**A target elastic constant C13 among crystals of space group P-3m1**

We search 10 crystals of space group P-3m1 for an elastic constant C13 of 39.81 GPa, within 3.00 GPa, calculating one candidate at a time with PET-OMat-S in UPET.

Each candidate has already had its mean nearest-neighbour distance calculated, and these earlier results are summarised below.

| candidate | mean nearest-neighbour distance (Å) |
|---|---|
| HgPd2Se3 | 2.57 |
| Zr2InSe3 | 2.84 |
| Ba4HgSnS6 | 3.07 |
| SrAg2S2 | 2.73 |
| Co2NiPt3 | 2.58 |
| Hf2Ti4CN | 2.35 |
| VWN2 | 2.11 |
| CuAg3Sn4 | 2.78 |
| BaSrIn4Sb4 | 3.01 |
| ZrCo2Si6 | 2.35 |

Earlier results for crystals of space group P-3m1 show that those with a larger mean nearest-neighbour distance mostly have a lower elastic constant C13, and we use this to guide the choice of the next candidate.

Zr2InSe3 is calculated first, and its elastic constant C13 is 23.49 GPa. That is too low, so the next candidate should have a smaller mean nearest-neighbour distance: SrAg2S2, with 2.73 Å, which gives 37.44 GPa. We have therefore found the crystal in question and can stop here.